This search concerns 16 films with (010) faces, of which one with an electron affinity within 0.1 eV of 4.4 eV is to be found. Each candidate is evaluated separately in GPAW with HSE06@PBE. These calculations start from structures relaxed with a different method, PBEsol. The following values of band gap were taken from earlier calculations on the candidates.

| candidate | crystal structure | film | band gap (eV) |
|---|---|---|---|
| MgSnO2(010) | P2_1/m | 3.6 Å | 2.82 |
| B4PN3(010) | Cm | 5.4 Å | 3.83 |
| Al3SbAsP(010) | Cm | 4.1 Å | 2.54 |
| Hf2In2O7(010) | C2/m | 4.5 Å | 4.12 |
| SrSO3(010) | P2_1/m | 13.1 Å | 5.43 |
| GaInN2(010) | – | 12 Å, In at the surface | 1.43 |
| AlGa4As4P(010) | Cm | 6.0 Å | 0.86 |
| Al2GaIn2P5(010) | Cm | 7.9 Å | 2.11 |
| Ga2Se3(010) | Cc | 5.8 Å | 2.25 |
| SnSiO4(010) | Cmmm | 12.9 Å | 3.25 |
| Rb4PdPtC4(010) | C2/m | 8.0 Å | 1.62 |
| CaF2(010) | Pnma | 8.9 Å | 8.54 |
| SiGeO4(010) | Pc | 15.3 Å | 3.44 |
| AgBi2S3Cl(010) | P2_1/m | 7.9 Å | 1.89 |
| PbF2(010) | Pnma | 3.9 Å | 5.89 |
| AlGaAsP(010) | Pmc2_1 | 20.4 Å | 1.69 |

For films with (010) faces, earlier results indicate that the electron affinity is mostly smaller where the band gap is larger. The candidates are chosen on this basis.

1. AgBi2S3Cl(010) was calculated first and yielded 4.0 eV.
2. To bring the value up, the next pick had a smaller band gap. It was GaInN2(010), whose band gap was 1.43 eV, and the result was 4.4 eV.

The value falls within the tolerance, so the search was stopped at this crystal.